The task is to pick out, from 10 films that contain tungsten, one that has a density of states near the Fermi level of 0.913 states/eV per atom within 0.020 states/eV per atom. We calculate the density of states near the Fermi level for a single candidate at a time with PBEsol, run in VASP. For each candidate we also know the mean nearest-neighbour distance from previous calculations. These values are collected in the following table.

| candidate | crystal structure | film | mean nearest-neighbour distance (Å) |
|---|---|---|---|
| W3Si5Ge(010) | Cm | 9.1 Å | 2.5278 |
| TaNbW(001) | – | 10 Å, Ta at the surface | 2.7201 |
| Ti2Al3WSi3(100) | – | 8 Å, Al at the surface | 2.6142 |
| WMo5(100) | C2/m | 15.4 Å | 2.6216 |
| W2C(001) | Pbcn | 10.4 Å | 2.0798 |
| TaWMo3(010) | Cm | 8.9 Å | 2.6497 |
| NbWSi2As2(100) | – | 8 Å, As at the surface | 2.6291 |
| WMoB2(100) | I-4m2 | 4.7 Å | 2.0272 |
| IrW(100) | Pmma | 6.7 Å | 2.6538 |
| W6C5(110) | C2/m | 13.1 Å | 2.0667 |

Earlier results for films that contain tungsten show that those with a larger mean nearest-neighbour distance mostly have a higher density of states near the Fermi level as well, and we can use this to guide our choice. To get started, we calculate W6C5(110) and obtain 0.390 states/eV per atom. That falls short of the target, so we move to a larger mean nearest-neighbour distance and calculate IrW(100) (2.6538 Å). The result is 0.938 states/eV per atom. A linear estimate from the last two results gives a mean nearest-neighbour distance of about 2.6270 Å. The closest remaining candidate is NbWSi2As2(100), at 2.6291 Å. The result is 0.513 states/eV per atom. To bring the value up toward the target, we pick a crystal with a larger mean nearest-neighbour distance, namely TaWMo3(010) with 2.6497 Å. It yields 0.783 states/eV per atom. This is where the search finishes, and it finishes without finding the crystal we wanted. From what we have learned so far, and following the rule behind the search, its mean nearest-neighbour distance ought to fall between 2.6497 Å and 2.6538 Å. None of the remaining candidates has a mean nearest-neighbour distance in that interval, so no further runs are needed. For reference, the best result came from IrW(100), at 0.938 states/eV per atom.